For CdHgS2 (P3m1), the lattice parameter a is to be brought to 4.04 Å within 0.01 Å by choosing the pressure. Runs use PBEsol in Quantum ESPRESSO 7.5. The available settings are 0, 2, 4 and 6 GPa, and no others.

A first run is made at 0 GPa. It gives 4.15 Å. So far the result is too high. It is known that pressure usually shortens the lattice parameters. The search therefore moves to 4 GPa, which gives 4.07 Å. A straight line through the last two runs reaches the target at about 5.5 GPa. The nearest available setting, 6 GPa, gives 4.04 Å. That meets the target of 4.04 Å within the tolerance, so no further runs are needed.

Summary of every run, earliest first.

| pressure (GPa) | a (Å) |
|---|---|
| 0 | 4.15 |
| 4 | 4.07 |
| 6 | 4.04 |